We look for a crystal with a mean nearest-neighbour distance of 2.032 Å, give or take 0.020 Å, among 9 crystals of space group P-6. Each candidate is calculated in turn with PBEsol in VASP. The mean atomic mass is known beforehand for all candidates and is given in the following table.

```
candidate    mean atomic mass (u)
TaNbVN3                        61
NaY3TeSeS3                     66
GaNi6SnP                       64
TaWCN                          98
Ta2Co12P7                      61
Hf6SiSnB                      137
Mn3Ru3AsP2                     67
TiTaN2                         64
Pd3Pt3Si2Ge                   115
```

In crystals of space group P-6, as earlier results show, the mean nearest-neighbour distance is mostly larger when the mean atomic mass is higher. This served as our guide in the search.

1. The first candidate is TaWCN, and its mean nearest-neighbour distance comes out as 2.067 Å.
2. Too high, so we move to a lower mean atomic mass. The candidate Mn3Ru3AsP2 has 67 u and gives 2.415 Å.
3. The result for Mn3Ru3AsP2 moved away from the target, against the rule of thumb, so the mean atomic mass is not all that counts. We continue the search. Since the value is too high, the next choice is TaNbVN3, with a lower mean atomic mass of 61 u. Its result is 2.043 Å.

The result for TaNbVN3 is 2.043 Å, close enough to 2.032 Å. That ends the search after three runs.